# Tuning the Young's modulus of Pd2SiGe (Pmn2_1) by share of Pd replaced by Pt

The question is which share of Pd replaced by Pt brings the Young's modulus of Pd2SiGe (Pmn2_1) to 132.09 GPa, with a tolerance of 0.70 GPa. It is answered with MACE-MPA-0 calculations in MACE. The available settings are limited to 25, 50, 75 and 100 %.

At 75 %, the first calculation gives 141.02 GPa.
A second run at 25 % is needed to establish the direction, since the first value is too high. It gives 131.78 GPa.
With this result the target of 132.09 GPa is met within the tolerance, after two runs in total.
From interpolation between the calculated points, 132.09 GPa corresponds to roughly 26.7 %.